This section determines the biaxial strain in the (110) plane at which the density of AlAgTe2 (I-42d) equals 5.42 g/cm³ to within 0.01 g/cm³, using PBEsol calculations in the unnamed code. The set of settings at which runs are possible is limited to -1.6, -0.8, 0, +0.8 and +1.6 %.

The search begins at -0.8 %, where the value is 5.47 g/cm³. The current value is too high. It is known that stretching a crystal usually lowers its density. The search therefore moves to +0.8 %, which yields 5.37 g/cm³.

A straight line through the last two runs reaches the target at about 0.00 %. The nearest available setting, 0 %, gives 5.42 g/cm³. With this result inside the tolerance, the search ends.